Among 14 crystals of space group P-4m2, one with a minimum optical phonon frequency of 198.5 cm⁻¹ (tolerance 6.0 cm⁻¹) is wanted. Candidates are calculated singly with SevenNet-l3i5 in SevenNet. Known values of bulk modulus from earlier calculations are collected here for all candidates.

| candidate | bulk modulus (GPa) |
|---|---|
| MgHgS2 | 46.26 |
| La2MnFeSi2 | 60.64 |
| Cu2BrN | 86.73 |
| In2SbP | 44.35 |
| Mg3Ni8Pd | 140.14 |
| Si3Sn | 61.68 |
| SiGe2Pb | 64.43 |
| SiGeSn2 | 55.39 |
| TiAlSb2 | 47.90 |
| Si3Ge | 85.58 |
| ZnCuO2 | 126.56 |
| VFeNi3Pd3 | 158.98 |
| TaSiC2 | 188.42 |
| TiAlN2 | 203.37 |

Earlier results for crystals of space group P-4m2 show that those with a higher bulk modulus mostly have a higher minimum optical phonon frequency. This guides the choice of the next candidate.

The search begins with TiAlN2, whose minimum optical phonon frequency is 249.0 cm⁻¹.

That is too high, so a crystal with a lower bulk modulus comes next: VFeNi3Pd3, with a bulk modulus of 158.98 GPa. It gives 68.7 cm⁻¹.

A straight line through the last two results puts the target at a bulk modulus of about 190.94 GPa. Of the remaining candidates, TaSiC2 comes nearest (188.42 GPa) and gives 195.8 cm⁻¹.

The search therefore ends here, with this crystal as the one sought.